To find the biaxial strain in the (110) plane at which Ge (diamond) has a mean nearest-neighbour distance of 2.4287 Å (within 0.0020 Å), I ran a series of PBEsol calculations in GPAW. It should be said that the calculations are restricted to -3, -2, -1 and 0 %.

At 0 %, the calculation gives 2.4629 Å. At this point the result is too high. It is known that stretching a crystal usually moves its atoms apart, so the search moves to -1 %. This gives 2.4454 Å. Linearly, the target would be reached at about -2.0 %. The nearest setting available is -2 %, and it yields 2.4288 Å. The result is within the tolerance, which ends the search after three runs.